For Na2Zn2O3 (P4_32_12), the biaxial strain in the (100) plane that gives a volume per atom of 13.103 Å³ within 0.020 Å³ is determined with PET-OMat-S+D3(BJ), using UPET. Runs are restricted to -1, 0, +1 and +2 %.

At +1 %, a value of 12.966 Å³ is obtained in the first run.

Because stretching a crystal usually gives it more volume, and the value so far is too low, the search was moved to +2 %. A value of 13.091 Å³ was found.

With this, 13.103 Å³ is reached within the tolerance, and no further setting is tried.